## Selecting antimony-doped crystals by their change in volume per atom: a worked example

Which of 10 antimony-doped crystals has a change in volume per atom of 1.246 %, within 0.100 %? The change in volume per atom is calculated for one candidate at a time with r2SCAN in GPAW 26.7.0.

Before choosing, we collect what is already known. Earlier calculations provide the distance to the site's neighbours for each candidate:

```
candidate     crystal structure                      defect  mean distance to neighbours (Å)
SiGe2C3                      Cm  Sb-doped, cell of 36 atoms                             2.20
Be3CdSeS3                  P3m1  Sb-doped, cell of 32 atoms                             2.36
Si2GeC                    I-42d  Sb-doped, cell of 32 atoms                             2.52
OsAs2                      Pnnm  Sb-doped, cell of 24 atoms                             2.58
AuSnBi                     P3m1  Sb-doped, cell of 27 atoms                             2.74
Si3Ge3N8                     C2  Sb-doped, cell of 28 atoms                             2.07
ZrSiS                    P4/nmm  Sb-doped, cell of 24 atoms                             2.77
Mg4Si2GeSnN8                 P1  Sb-doped, cell of 32 atoms                             2.07
Si3Ge2Sn                   P3m1  Sb-doped, cell of 24 atoms                             2.61
CoAsS                     P2_13  Sb-doped, cell of 24 atoms                             2.43
```

To decide which candidate to try, we use what is known about antimony-doped crystals. Earlier results show that those with a larger distance to the site's neighbours mostly have a smaller change in volume per atom.

Starting with Sb-doped Si3Ge2Sn, we obtain 0.248 %. This is too low, so the next candidate should have a smaller distance to the site's neighbours. We take Sb-doped CoAsS, whose distance to the site's neighbours is 2.43 Å. It gives 1.962 %. Linear estimate: a distance to the site's neighbours of about 2.51 Å. Nearest candidate left: Sb-doped Si2GeC, with 2.52 Å. Result: 1.238 %. This crystal meets the target of 1.246 % within the tolerance. The search ends here, after three runs.